There are 10 films with (10-10) faces to choose from. We look for one with an ionisation energy of 4.41 eV, within 0.06 eV. The ionisation energy is calculated with r2SCAN in the unnamed plane-wave code, one candidate at a time.

Earlier calculations give the band gap of every candidate. These values are listed below.

\begin{tabular}{lrrr}
\hline
candidate & crystal structure & film & band gap (eV) \\
\hline
CsCaBr3(10-10) & P6\_3/mmc & 13.4 Å & 4.930 \\
AlCuO2(10-10) & P6\_3/mmc & 9.9 Å & 1.736 \\
Ge3Sn(10-10) & P-3m1 & 10.8 Å, H-capped & 0.516 \\
Al2Ga2In2Sb3As3(10-10) & – & 7 Å, Sb at the surface & 0.436 \\
MgCdO2(10-10) & R-3m & 3.6 Å & 0.761 \\
GeSn(10-10) & P-3m1 & 3.7 Å, H-capped & 0.587 \\
AlAgO2(10-10) & P6\_3/mmc & 5.0 Å & 1.573 \\
ZnO(10-10) & wurtzite & 5.7 Å & 1.675 \\
K2Ge2Pb2O7(10-10) & P-3 & 10.0 Å & 2.810 \\
MgZnSe2(10-10) & R-3m & 7.7 Å & 0.778 \\
\hline
\end{tabular}

Among films with (10-10) faces, a larger band gap mostly goes with a higher ionisation energy. This is known from earlier results. It guides the choice of candidates.

First comes GeSn(10-10). The calculated ionisation energy is 4.62 eV.

The last result is too high. We therefore try Al2Ga2In2Sb3As3(10-10), whose band gap of 0.436 eV is smaller. This gives 4.20 eV.

The result is below the target. The next candidate should have a larger band gap. We take Ge3Sn(10-10), whose band gap is 0.516 eV. It gives 4.39 eV.

This crystal meets the tolerance. The search ends after three runs.